**Searching crystals that contain platinum for a wanted formation energy**

Here we search among 13 crystals that contain platinum for one with a formation energy of −0.627 eV/atom, within 0.030 eV/atom. Each candidate is calculated in turn with PBEsol in the unnamed code.

From earlier calculations, the volume per atom of each candidate is already known, and the table below lists these values.

```
candidate,volume per atom (Å³)
Mg3Pt3As4 (P-43m),20.826
Co7PtSiGe7 (Cm),12.966
Ni3PtSi4 (Amm2),12.089
FeNi6Pt (Fm-3m),11.194
La2AuPt3SiSn3 (P1),21.781
Ti3PtSi4 (Pm),14.471
Fe6CoNi2Pd2Pt (Cm),12.071
FeNi3PtRu3 (P-4m2),12.202
PtRh (R-3m),14.277
PaPt3 (P6_3/mmc),17.581
Pt5Si3Ge2 (P4/mmm),14.951
AlPt2 (P6_3/mmc),14.588
PtTe (NiAs type),21.399
```

Among crystals that contain platinum, a larger volume per atom has mostly gone together with a lower formation energy in earlier results. This helps us decide which candidate to try.

We start with AlPt2, which gives −0.807 eV/atom. The value is too low. FeNi3PtRu3 has a smaller volume per atom, namely 12.202 Å³, so it comes next, giving 0.063 eV/atom. A linear estimate from the last two results places the target near a volume per atom of 14.094 Å³. The closest remaining candidate is PtRh, at 14.277 Å³, which gives 0.003 eV/atom. That is too high, so next comes a crystal with a larger volume per atom: Ti3PtSi4, whose volume per atom is 14.471 Å³. It gives −0.664 eV/atom. The results so far and the rule that guided the search indicate that the crystal we are after should have a volume per atom between 14.277 Å³ and 14.471 Å³. None of the untried candidates falls in that range, so the search ends here without a match. The closest result was that of Ti3PtSi4, at −0.664 eV/atom.